Finding the volume per atom at which InAs (zinc blende) has the wanted pressure

We want to find the volume per atom at which the pressure of InAs (zinc blende) comes to −0.3 GPa, to within 0.2 GPa, using PBEsol+D3(BJ) calculations in the unnamed code. Only the settings 27.489, 28.039, 28.588 and 29.138 Å³ are available for runs.

Our first calculation was done at 28.039 Å³. It gives −1.4 GPa. Our current value was too low. Physics helps here: a smaller volume means a higher pressure. That fixes the side of the next setting, 27.489 Å³, and the run there gave −0.3 GPa. This result is inside the tolerance, so the search is complete.